Screening crystals that contain aluminium for a chosen band gap

Our goal is a crystal with a band gap of 1.2 eV, allowing 0.1 eV either way. There are 11 crystals that contain aluminium to choose from, and each calculation, done with MS2 in VASP, covers one of them.

From earlier calculations we already know the formation energy of every candidate:

| candidate | formation energy (eV/atom) |
|---|---|
| ScAlN2 (Pmmn) | -1.633 |
| Al2BSb2As (P3m1) | -0.018 |
| YAlO3 (cubic perovskite) | -3.461 |
| Sc3AlGaN5 (Cm) | -1.461 |
| TaAl3Ni2 (P4/mmm) | -0.521 |
| Ti2AlRu3 (P4/mmm) | -0.808 |
| AlSb2As3 (I-4m2) | 0.098 |
| AlGa2Sb2As (Imm2) | -0.225 |
| AlCuRu (half-Heusler) | 0.261 |
| AlIn2As3 (I-4m2) | -0.337 |
| AlAgSeS (I2_12_12_1) | -0.718 |

This trend holds for crystals that contain aluminium in earlier results: a higher formation energy mostly comes with a smaller band gap. It helps us decide which candidate to try.

Our first calculation is for AlGa2Sb2As, and it gives a band gap of 0.5 eV. Since the result is too low, Ti2AlRu3 comes next. Its formation energy of -0.808 eV/atom is lower. The calculation gives 0.0 eV. This time the rule of thumb failed: Ti2AlRu3 took us further from the target. The formation energy alone does not decide the outcome. Being below the target, the result points to a lower formation energy. For ScAlN2 (formation energy -1.633 eV/atom), the calculation gave 1.2 eV. So this crystal is the one we were looking for.